Screening crystals that contain ruthenium by degree of spin polarisation near the Fermi level

Which of 13 crystals that contain ruthenium has a degree of spin polarisation near the Fermi level of 14.13 %, within 3.00 %? To find out, I calculated the degree of spin polarisation near the Fermi level of the candidates one at a time with r2SCAN in VASP.

As a starting point, here are the mean nearest-neighbour distances of the candidates from earlier calculations.

| candidate | structure | mean nearest-neighbour distance (Å) |
|---|---|---|
| Co3Pd2RuSi3 | Amm2 | 2.3362 |
| AlCoCuRu | P4mm | 2.4882 |
| Co3RuSi3Ge | R3 | 2.3264 |
| Ba2HfRuO6 | P4/mmm | 2.1961 |
| La2AlRuO6 | I4/m | 2.0195 |
| CaRuO3 | cubic perovskite | 2.1113 |
| ZrRuPb2O6 | Fm-3m | 2.1625 |
| KLaRu2O6 | I-42m | 2.1010 |
| Cu3Ru | Fm-3m | 2.5218 |
| FeRu2Sn | Heusler | 2.6804 |
| SrCaRu2O6 | I-42m | 2.0587 |
| TiRuPb2O6 | I4/m | 2.1104 |
| MnRu | Imma | 2.5897 |

In earlier results for crystals that contain ruthenium, the mean nearest-neighbour distances and degrees of spin polarisation near the Fermi level mostly move in opposite directions, a larger mean nearest-neighbour distance going with a lower degree of spin polarisation near the Fermi level. I used this when choosing among the candidates.

The search began with AlCoCuRu, which gave 63.66 %. The result being too high, the next candidate was FeRu2Sn, which has a larger mean nearest-neighbour distance (2.6804 Å). It gave 14.10 %. This is the crystal I was looking for, so the search ends here.